Target minimum direct gap for AlIn4P5 (Imm2): search over biaxial strain in the (100) plane

For AlIn4P5 (Imm2), we look for the biaxial strain in the (100) plane at which the minimum direct gap equals 0.818 eV to within 0.001 eV. Each run uses rVV10 in VASP 6.6.1. Before these calculations, all structures were relaxed with a different method, PBE. We can run the calculation at -2.4, -1.6, -0.8 and 0 %, but not at any other setting.

The first run, at 0 %, gives 0.698 eV. Run one was made at the edge of the available settings. Its value was too low, which leaves settings on one side only. Setting -1.6 % comes next and gives 0.818 eV. With this, the target is met and the search is complete.